Among 9 crystals of space group P6_3mc that contain nitrogen, a band gap of 2.15 eV (tolerance 0.20 eV) is sought. Each candidate is calculated in turn with r2SCAN using the unnamed plane-wave code.

Candidates and their volume per atom, from prior calculations:

```
candidate  volume per atom (Å³)
GaIn3N4                  14.431
CuSiSN                   19.512
Al2GaN3                  10.731
AlB3N4                    6.974
CuGeSN                   20.245
Ga2InN3                  12.734
Al2InN3                  12.052
Ga3InN4                  12.334
AlIn2N3                  13.829
```

In earlier results for crystals of space group P6_3mc that contain nitrogen, the band gap is mostly smaller when the volume per atom is larger. This is used to choose the next candidate. For Ga2InN3, the first candidate, the band gap comes out as 0.94 eV. The result falls short of the target. Next is a crystal with a smaller volume per atom, Al2GaN3 (10.731 Å³), which gives 3.76 eV. From the last two points, a linear estimate points to a volume per atom of roughly 11.875 Å³. Al2InN3, with 12.052 Å³, is the nearest candidate left. Its result is 1.72 eV. Outcome: none. Interval for the volume per atom, from the results and the search rule: 10.731 Å³ to 12.052 Å³. Untried candidates in that interval: none. Closest result: Al2InN3, 1.72 eV.